### Finding the pressure that gave ScZnAlC2 (P-4m2) a set lattice parameter a

Calculations with PBE in VASP were used to find the pressure that brought the lattice parameter a of ScZnAlC2 (P-4m2) to 3.667 Å, within 0.003 Å. Settings available for the runs: 0, 1.5, 3, 4.5 and 6 GPa. Nothing in between could be run.

The series began at 0 GPa, with a result of 3.693 Å. So far the result was too high. It is known that pressure usually shortens the lattice parameters. On that basis 3 GPa was chosen next. It gave 3.665 Å. That met the target within the tolerance. The search was closed after two runs. By interpolation between the runs, the setting for exactly 3.667 Å was about 2.79 GPa.